We look for a crystal with a shear modulus of 116.2 GPa, within 4.0 GPa, among 12 crystals of two elements, calculating one candidate after another with PET-OMat-S in UPET 0.3.1.

The mean nearest-neighbour distance of every candidate is known from earlier calculations and is listed here.

```
candidate	structure	mean nearest-neighbour distance (Å)
CdPt7	Fm-3m	2.8261
SiC	P6_3mc	1.8944
CaAg3	Cu3Au type	3.1155
Co3Cu	Cmmm	2.4963
Hf7V	P-6m2	3.0114
Co9Ag	Amm2	2.4471
WP2	P-6m2	2.2795
Si7C	P-43m	2.1365
Cr4N3	I4/mmm	1.9979
SnS	rock salt	2.9242
Au3Pd2	C2/m	2.8385
Al3Co	Cu3Au type	2.6781
```

For crystals of two elements, past results indicate that the mean nearest-neighbour distance and the shear modulus tend to move in opposite directions. A larger mean nearest-neighbour distance therefore points to a lower shear modulus, which informs the next choice.

The first candidate is SnS, with a shear modulus of 24.3 GPa.

Since the value is below the target, a crystal with a smaller mean nearest-neighbour distance comes next. Si7C, whose mean nearest-neighbour distance is 2.1365 Å, yields 65.3 GPa.

The result falls short, pointing to a crystal with a smaller mean nearest-neighbour distance. We take SiC, at 1.8944 Å, and obtain 185.2 GPa.

A straight line through the last two results puts the target at a mean nearest-neighbour distance of about 2.0337 Å. The nearest of the remaining candidates is Cr4N3, at 1.9979 Å, and it gives 113.6 GPa.

This crystal is the one the search set out to find.